Which of 13 films with (100) faces has an ionisation energy of 7.990 eV, within 0.100 eV? The ionisation energy is calculated with PBE in CP2K, one candidate at a time. The crystal structures were relaxed beforehand with PBEsol. Earlier calculations provide the band gap of every candidate, listed below.

```
candidate         crystal structure              film  band gap (eV)
Sr2Ca2SiGe(100)              Pmn2_1             9.8 Å           0.25
Si3GeC2(100)                   Imm2             9.4 Å           0.60
TaAlO4(100)                    C2/m            17.4 Å           3.82
In3As2N(100)                   Imm2             4.0 Å           1.57
AlGa4As5(100)                  Imm2             6.0 Å           0.22
SiGe2Sn(100)                 Pmn2_1  10.3 Å, H-capped           0.93
Ga5SbAs2P2(100)               I-4m2             8.0 Å           0.61
Ga5SbAs4(100)                  Imm2             6.1 Å           0.18
ZrTiO4(100)                      C2             4.9 Å           3.88
AlGaO3(100)                    C2/m            17.5 Å           3.18
HfGeO4(100)                    Cmmm            13.0 Å           1.10
SrTiO3(100)                  I4/mcm             8.2 Å           2.49
AlGa2In2As5(100)               Imm2             4.1 Å           1.35
```

The choice is guided by earlier results for films with (100) faces: where the band gap is larger, the ionisation energy is mostly higher as well.

First candidate: SiGe2Sn(100), giving 4.493 eV. Too low, hence a larger band gap. ZrTiO4(100), at 3.88 eV, gives 8.003 eV. This crystal meets the target 7.990 eV within the tolerance and ends the search after two runs.